### Biaxial strain in the (001) plane and the density of FeO (rock salt)

The target was a density of 6.280 g/cm³, within 0.006 g/cm³, for FeO (rock salt), to be reached by choosing the biaxial strain in the (001) plane. The calculations were done with PBEsol in VASP. Only -1, -0.5, 0, +0.5 and +1 % were available as settings for the runs.

The search began at 0 %, which gave 6.221 g/cm³. At this point the result was too low. It is known that stretching a crystal usually lowers its density, so the search moved to -0.5 %. This gave 6.252 g/cm³. From the last two runs, a linear estimate placed the target near -0.95 %. The closest setting that could be used was -1 %, where the value was 6.282 g/cm³. This met the target within the tolerance. In all, three runs were made.